Screening crystals that contain indium by volume per atom

Target: a volume per atom of 12.7 Å³, within 0.8 Å³. Candidates: 11 crystals that contain indium. Each is calculated in turn with rev-vdW-DF2 in VASP.

The table lists the known mean atomic mass for each candidate.

```
candidate     structure  mean atomic mass (u)
Ga3In5S8             Cm                    65
AlInB2N4           P3m1                    27
InBr3               R-3                    89
InSe               R-3m                    97
Al2In3Sb5         I-4m2                   101
GaIn7Se8             Cm                    94
InBPN              Pmm2                    43
InBN2              Pmma                    38
YScIn2N4            R3m                    52
Mg2In2Te2Se3      P-3m1                    86
InBiS2             P3m1                    97
```

Earlier results for crystals that contain indium suggest that a higher mean atomic mass usually comes with a larger volume per atom. The search uses this.

The search starts with InSe, which gives 30.1 Å³. The result exceeds the target, so a crystal with a lower mean atomic mass follows. YScIn2N4, with 52 u, gives 12.9 Å³. That matches 12.7 Å³ within the tolerance. The search stops after two runs.